At which biaxial strain in the (001) plane does the strain normal to the plane of HfTi3C2N2 (Pmmm) reach 0.58 %, within 0.06 %? I answer this with r2SCAN calculations in VASP. Keep in mind that the calculations cover just -1, -0.5, +0.5 and +1 %. Values in between were not computed.

My first run, at +0.5 %, gives -0.27 %. The value so far is too low. Since a crystal that is stretched in a plane usually gets thinner across it, I know which side to search on, and I try -0.5 % next. It gives 0.28 %. Drawing a straight line through the last two results, I expect the target near -1.05 %. I run the closest available setting, -1 %, and get 0.56 %. This is within the tolerance of the target, so I stop here after three runs.